The question was which of 10 crystals of two elements comes to a Fermi velocity of 2.73 ×10⁵ m/s, within 0.05 ×10⁵ m/s. I calculated the Fermi velocity one candidate at a time with v2-sregTM in VASP. The geometries come from an earlier relaxation with PBEsol, not from these calculations. The mean atomic mass was known beforehand for all candidates, and I have listed it in the table below.

```
candidate   structure  mean atomic mass (u)
AlCo3      Cu3Au type                 50.95
TiPt           P2_1/m                121.47
TiCo3      Cu3Au type                 56.17
TiIr             Pmma                120.04
FeSe        NiAs type                 67.41
FeCo3      Cu3Au type                 58.16
MnNi        CsCl type                 56.82
TiPd           P2_1/m                 77.14
TiCu             Pmma                 55.71
VPd3           I4/mmm                 92.55
```

In earlier results for crystals of two elements, the ones with a higher mean atomic mass mostly have a higher Fermi velocity too, so I picked candidates with that in mind.

The first candidate was TiPd, with a Fermi velocity of 3.03 ×10⁵ m/s.

That is too high, so next I took a crystal with a lower mean atomic mass: FeCo3, whose mean atomic mass is 58.16 u. It gave 4.04 ×10⁵ m/s.

Contrary to the rule of thumb, FeCo3 took the value further from the target, which shows that the mean atomic mass does not decide everything. The search went on nonetheless. Since the result was above the target, I moved to AlCo3, with a lower mean atomic mass of 50.95 u, and got 2.73 ×10⁵ m/s.

That makes this crystal the one being looked for, and the search stops here.